At what thickness of a film with (10-10) faces does the density of states near the Fermi level of ZnPtSn2 (P-3m1) reach 0.47 states/eV per atom, within 0.01 states/eV per atom? Calculations with PBEsol in CP2K 2026.2 answer this question. The calculations start from structures relaxed with another method, PBE. Runs are possible at 3.8, 7.6, 11.4 and 15.2 Å and at no other setting.

The search starts at 15.2 Å, where the value is 0.42 states/eV per atom.

The opening run sat at one end of the range of settings. Its value is too low. This leaves only the settings on one side. The search continues with 11.4 Å, which yields 0.46 states/eV per atom.

The tolerance is satisfied. The search therefore ends.